At what thickness of a film with (10-10) faces does the band gap of InP (wurtzite) come to 1.72 eV, within 0.05 eV? To answer this, we carried out HSE06@PBE calculations with GPAW 26.7.0. Before these calculations, the structures were relaxed with a different method, PBE. Runs could be performed only at 3.6, 7.3, 10.9 and 14.6 Å.

The first run, at 14.6 Å, gives 1.43 eV. Because the first run was made at an extreme setting and its value came out too low, the search can move in one direction only. With 10.9 Å, the result is 1.54 eV. The last step helped but was not large enough. A run further on, at 3.6 Å, gives 2.33 eV. The results at 3.6 Å and 10.9 Å bracket the target. A run at 7.3 Å, in between, yields 1.75 eV. That result lies within the tolerance, so the search stops after four runs.